Among 12 crystals of space group Imm2 that contain antimony, one with a mean nearest-neighbour distance of 2.722 Å is sought, within 0.010 Å. The candidates are calculated one by one with PET-OMat-S in UPET. The mean atomic masses of all candidates are known in advance. They are shown below.

| candidate | mean atomic mass (u) |
|---|---|
| Ga5Sb4N | 84.97 |
| Al3Sb2P | 59.24 |
| AlGaInSb3 | 96.13 |
| Al4W4BiSb3 | 118.13 |
| AlSb2P3 | 60.57 |
| Ga2InSbP2 | 73.00 |
| Ti2Pb4Sb2O13 | 65.53 |
| AlIn2SbAs2 | 88.04 |
| Ga2SbAs2P | 73.67 |
| Ga5Sb3As2 | 86.37 |
| Al2InSb3 | 89.01 |
| AlGa2Sb3 | 88.62 |

Candidates are chosen with one trend in mind. In earlier results for crystals of space group Imm2 that contain antimony, those with a higher mean atomic mass mostly show a larger mean nearest-neighbour distance.

The first candidate is Ga5Sb3As2. Its mean nearest-neighbour distance comes out as 2.566 Å. The value falls short of the target. The search moves to a higher mean atomic mass. AlGaInSb3 has 96.13 u and gives 2.733 Å. From a straight line through the last two results, the mean atomic mass should be about 95.49 u. Al2InSb3, with 89.01 u, is the nearest one left. It gives 2.722 Å. This crystal is the one that was searched for.